A net spin moment per atom of 0.216 μB, within 0.040 μB, is sought among 11 crystals of four elements. The net spin moment per atom of each candidate is obtained separately from a HISS calculation in the unnamed plane-wave code. Values of the mean nearest-neighbour distance from earlier calculations are available for all candidates and are shown below.

| candidate | structure | mean nearest-neighbour distance (Å) |
|---|---|---|
| ZrTiV2O8 | P1 | 1.835 |
| BaSrCo4O6 | C2/m | 1.993 |
| AlFeAu2O4 | R-3m | 1.996 |
| CoNiPd4Sn2 | Pmmm | 2.730 |
| Mg2ZnNiO4 | Pm | 1.962 |
| Gd4BiSbC4 | P4/mmm | 2.606 |
| FeCoRuGe | P3m1 | 2.484 |
| Mg4ZnNi3O8 | P-6m2 | 2.005 |
| GdYSc2O6 | Pmn2_1 | 2.115 |
| KMnAgCl6 | P312 | 2.431 |
| Mn3Cd2Re3Ge4 | Cmmm | 2.591 |

For crystals of four elements, earlier calculations indicate that where the mean nearest-neighbour distance is larger, the net spin moment per atom is mostly larger as well. This trend steers the search.

The calculation for KMnAgCl6, the first candidate, yields a net spin moment per atom of 0.333 μB. The value is too high, which points to a smaller mean nearest-neighbour distance. The next choice, Mg4ZnNi3O8 at 2.005 Å, yields 0.375 μB. For Mg4ZnNi3O8 the result departed from the target against expectation, showing that the mean nearest-neighbour distance is only part of the picture. The search carries on from here. To bring the result down, a crystal with a smaller mean nearest-neighbour distance is needed, and BaSrCo4O6, with a mean nearest-neighbour distance of 1.993 Å, gives 0.333 μB. As the result is too high, the search moves to a smaller mean nearest-neighbour distance and takes Mg2ZnNiO4 (1.962 Å), which comes out at 0.250 μB. With this the result falls inside the tolerance, which identifies the crystal that was looked for.